**Finding the pressure at which CoSO4 (Cmcm) reaches a target lattice parameter c**

This section seeks the pressure that brings the lattice parameter c of CoSO4 (Cmcm) to 6.34 Å, within 0.01 Å. The calculations are done with r2SCAN in the unnamed code. Within this work, runs are possible at 0, 1.5, 3 and 4.5 GPa and at no other settings.

At 0 GPa, the first run yields 6.52 Å. It is known that pressure usually shortens the lattice parameters. With the present value too high, the next run therefore uses 1.5 GPa, which yields 6.45 Å. The last two runs, joined by a straight line, place the target at about 3.9 GPa. At 4.5 GPa, the nearest setting to that, the result is 6.34 Å. Here the tolerance is met, and the search stops after three runs in total.